Reaching a target density for BaZrO3 (cubic perovskite) by varying the biaxial strain in the (001) plane

Using SIESTA with AM05, we search for the biaxial strain in the (001) plane at which the density of BaZrO3 (cubic perovskite) comes to 6.10 g/cm³ within 0.03 g/cm³. Runs can be carried out at -3, -1.5, 0, +1.5 and +3 % but not in between or beyond these settings.

The search begins at 0 %, with a result of 6.24 g/cm³.
It is well established that stretching a crystal usually lowers its density. With the current value too high, the sensible next choice is +1.5 %, and it yields 6.10 g/cm³.
Since this lies within the tolerance, no further runs are needed.